The question is which of 8 sheets that contain magnesium has an ionisation energy within 0.1 eV of 8.0 eV. LDA calculations in GPAW 26.7.0 are done for one candidate at a time. Structural relaxation had been carried out beforehand with PBE+D3(BJ). The table below lists the band gap of each candidate, taken from earlier calculations.

| candidate | form | band gap (eV) |
|---|---|---|
| Mg4H2O5 | 2 layers | 2.73 |
| MgHgI4 | single layer | 1.92 |
| MgZnI4 | single layer | 1.93 |
| MgCl2 | 3 layers | 5.45 |
| MgZnCl4 | 4 layers | 4.14 |
| MgCdCl4 | 3 layers | 3.78 |
| MgI2 | 2 layers | 3.64 |
| MgZnBr4 | 3 layers | 3.32 |

The choice was guided by earlier results for sheets that contain magnesium, in which a larger band gap mostly comes with a higher ionisation energy. The first candidate is MgCl2, with an ionisation energy of 8.3 eV. Since the value is too high, the next candidate should have a smaller band gap. MgZnCl4 (4.14 eV) is chosen and gives 8.0 eV. Since the result agrees with 8.0 eV, this crystal is the one that was looked for.